The aim is to find the pressure at which the mean nearest-neighbour distance of TaCo6Mo (P4/mmm) reaches 2.484 Å, within 0.001 Å. This is determined by calculations with PBEsol in VASP. No settings other than 0, 2.5, 5, 7.5 and 10 GPa are accessible to calculation.

Starting at 10 GPa, the calculation gives 2.465 Å. At this stage the result was too low. It is known that pressure usually brings the atoms closer together. Accordingly, the search moved to 7.5 GPa, where the calculated value was 2.471 Å. A linear estimate from the last two runs places the target near 2.1 GPa. The closest available setting is 2.5 GPa, which gives 2.484 Å. This result lies within the tolerance, and the search ended.

A complete list of the runs, in the order in which they were made, is given in the table below.

| pressure (GPa) | mean nearest-neighbour distance (Å) |
|---|---|
| 10 | 2.465 |
| 7.5 | 2.471 |
| 2.5 | 2.484 |